This search looks for a minimum optical phonon frequency of 150 cm⁻¹, within 4 cm⁻¹, among 15 crystals of space group Pm, calculating one candidate at a time with MACE-MPA-0 in MACE. Earlier calculations provide these volumes per atom for the candidates:

```
candidate,volume per atom (Å³)
HfTaSiGe,16.7
ZrSi2SnO8,10.4
NiPdRu2Si4,13.7
Mg8Te3Se2S3,28.2
Li4Mg2SiGeO8,11.0
CrInH2O4,9.2
Nb3MoSi4,15.1
Ni7PdSi8,12.4
Ni3RuSi4,12.6
Cd4Te2SeS,32.1
AlGa7Sb2N6,15.6
Ti2Ta2CN,13.2
NiAg11Sn3Sb,19.0
Ta3NiSi4,14.5
CoNi3Si2Ge2,12.7
```

In earlier results for crystals of space group Pm, those with a larger volume per atom mostly have a lower minimum optical phonon frequency. The choice of candidate follows this trend.

The search starts with Ta3NiSi4, which gives 79 cm⁻¹. Below the target. Next is CrInH2O4, whose volume per atom is smaller at 9.2 Å³, giving 148 cm⁻¹. The search ends here. This crystal meets the target of 150 cm⁻¹.